At what strain along [0001] under uniaxial stress does the effective hole mass of MoSe2 (R3m) come to 0.90 mₑ, within 0.01 mₑ? To find out, calculations were run with LAK in VASP 6.6.1. Structural relaxation was done separately, with HSE06+D3, before the properties were calculated. Calculations are available only at the settings -2, -1, 0, +1 and +2 %.

At 0 %, the first calculation yields 0.95 mₑ.

Since the result is too high and its dependence on the setting is not yet known, a second calculation is made at +2 %, giving 1.01 mₑ.

A straight line fitted to the previous two runs crosses the target at about -1.7 %. The next calculation uses the closest available setting, -2 %, and yields 0.87 mₑ.

A straight line through the last two runs reaches the target at about -1.1 %. The nearest available setting is -1 %, which gives 0.90 mₑ.

The result falls within the tolerance, which ends the search after four runs.